Among 8 sheets that contain titanium, a crystal with a maximum atomic spin moment of 3.07 μB, within 0.02 μB, is sought. Calculations with PBE+D3(BJ) in the unnamed plane-wave code are carried out for one candidate after another.

Listed below, for each candidate, is the mean nearest-neighbour distance as obtained in earlier calculations.

| candidate | form | mean nearest-neighbour distance (Å) |
|---|---|---|
| TiVSnS6 | 2 layers | 2.4013 |
| TiVTe4 | 2 layers | 2.7104 |
| Ti2Br3Cl3 | single layer | 2.4779 |
| TiCl3 | 2 layers | 2.4126 |
| TiBr3 | 2 layers | 2.5706 |
| TiCrI6 | single layer | 2.7436 |
| NaTiWO4 | 2 layers | 2.0697 |
| MgTiP2S6 | 2 layers | 2.1580 |

In the earlier results for sheets that contain titanium, the maximum atomic spin moment was mostly larger for crystals whose mean nearest-neighbour distance is larger. This trend guided the order in which candidates were examined. The first candidate is TiVTe4, and its maximum atomic spin moment comes out as 1.19 μB. A crystal with a larger mean nearest-neighbour distance is required, as the last value is too low. TiCrI6, whose mean nearest-neighbour distance is 2.7436 Å, yields 3.07 μB. The target of 3.07 μB is matched within the tolerance by this crystal, and the search was closed after two runs.